We want to find the biaxial strain in the (11-20) plane at which ZnGeO3 (R-3) has a volume per atom of 9.96 Å³, give or take 0.03 Å³. To find it, we run PBEsol calculations in CP2K. The available settings are limited to -1.5, 0, +1.5 and +3 %.

Our first try is at 0 %, which gives 10.16 Å³. Our current value is too high, and stretching a crystal usually gives it more volume. The search therefore moves to −1.5 %, which gives 9.97 Å³. This is close enough to the target, and no further runs are needed.